## Matching a required Debye temperature within crystals that contain germanium

The search covers 9 crystals that contain germanium. Target: a Debye temperature of 619.07 K, tolerance 20.00 K. Each candidate is calculated separately with MACE-MPA-0+D3(BJ) in MACE.

Candidate volumes per atom from earlier calculations are tabulated below.

```json
[
  {"candidate": "HfMnIrGe (F-43m)", "volume per atom (Å³)": 15.0},
  {"candidate": "Hg2GeSnAsP3 (P1)", "volume per atom (Å³)": 24.3},
  {"candidate": "Sr2SiGeN4 (I-4)", "volume per atom (Å³)": 13.5},
  {"candidate": "Hf2SiGeO8 (I-4)", "volume per atom (Å³)": 10.1},
  {"candidate": "Zn2Cd2GePbO8 (Pmm2)", "volume per atom (Å³)": 12.9},
  {"candidate": "SiGeSn2O8 (P2_1)", "volume per atom (Å³)": 10.4},
  {"candidate": "Mg2SiGeO6 (R3)", "volume per atom (Å³)": 9.3},
  {"candidate": "SiGeO4 (Cmmm)", "volume per atom (Å³)": 8.7},
  {"candidate": "HfZnCdGeO6 (R3)", "volume per atom (Å³)": 11.2}
]
```

The choice of candidate follows a trend seen in earlier results for crystals that contain germanium. There, a larger volume per atom mostly comes with a lower Debye temperature.

Starting with HfMnIrGe, the calculated Debye temperature is 207.01 K. Since the value falls short of the target, SiGeO4 is chosen next for its smaller volume per atom of 8.7 Å³. Result: 916.85 K. By a linear estimate from the last two results, the target lies at a volume per atom near 11.3 Å³. HfZnCdGeO6, at 11.2 Å³, is the closest remaining candidate and gives 502.05 K. From a straight line through the two latest results, the target corresponds to a volume per atom of about 10.5 Å³. The next candidate is SiGeSn2O8, at 10.4 Å³, with a result of 664.33 K. After four runs, the search ends with no crystal found. On the evidence and the guiding rule, the required volume per atom lies between 10.4 Å³ and 11.2 Å³, and no remaining candidate has a volume per atom in that range. The nearest value obtained was that of SiGeSn2O8, 664.33 K.